Using VASP with r2SCAN, we screen 12 crystals of space group P-6m2 one by one for a Debye temperature of 366.7 K within 20.0 K. Each candidate's volume per atom, taken from earlier calculations, is listed in the table.

| candidate | volume per atom (Å³) |
|---|---|
| BaAlGe | 28.4 |
| Sn2SbBr | 32.1 |
| Sc7Ti | 23.8 |
| BaAlSn | 32.5 |
| BaAlSi | 27.8 |
| BaAlPb | 33.8 |
| TaMoN2 | 10.5 |
| NbMoN2 | 10.5 |
| Sn2SbI | 34.3 |
| Y4As2S3 | 25.6 |
| SiGe | 21.3 |
| Ba2Ag2BiSb | 32.7 |

Among crystals of space group P-6m2, a larger volume per atom has mostly gone with a lower Debye temperature in earlier results, and this guides the search. The first candidate, Sn2SbI, gives 165.5 K. Since the value lies below the target, we turn to Y4As2S3, whose volume per atom is smaller at 25.6 Å³. It gives 312.8 K. A straight line through the last two results puts the target at a volume per atom of about 22.4 Å³. Of the remaining candidates, SiGe (21.3 Å³) comes nearest and gives 467.6 K. Linear estimation suggests a volume per atom of about 24.1 Å³. Among those left, Sc7Ti (23.8 Å³) is closest, with a result of 357.7 K. This crystal fulfils the requirement, and the search is complete after four runs.